Crystals of two elements and their mean nearest-neighbour distances: finding the one we needed

Here the task was to find, among 10 crystals of two elements, a crystal with a mean nearest-neighbour distance of 2.429 Å (tolerance 0.030 Å). We worked through them one by one with r2SCAN+D4 calculations in the unnamed plane-wave code. The mean atomic mass of every candidate was already known and was listed as follows.

```
candidate  structure  mean atomic mass (u)
SrO        rock salt                    52
BaS2            C2/c                    67
Al3Cu2         P-3m1                    42
CdS         wurtzite                    72
KN3           I4/mcm                    20
GaSe             R3m                    74
SiS2            Ibam                    31
InTe             R3m                   121
Bi2Te3           R3m                   160
Cd3As2         Pn-3m                    97
```

The choice was guided by earlier results for crystals of two elements, where those with a higher mean atomic mass mostly also had a larger mean nearest-neighbour distance. The first candidate was Bi2Te3, and its mean nearest-neighbour distance came out as 3.100 Å. To bring the value down, the next pick had a lower mean atomic mass. It was GaSe, whose mean atomic mass was 74 u, and the result was 2.444 Å. That result met the target, and we were done after two runs.